At which pressure does the width of the top valence band of Rb2O (P-3m1) reach 0.62 eV, within 0.05 eV? This section answers the question with PBE+D3(BJ) calculations in the unnamed code. You may choose only among 0, 0.9, 2.1, 4.5, 9, 15, 22.5 and 30 GPa, since no other settings can be run.

A first calculation at 22.5 GPa yields 1.53 eV.

That is too high. To find out which way to move, a second run at 4.5 GPa is needed. It gives 0.63 eV.

This meets the tolerance, and the search finishes.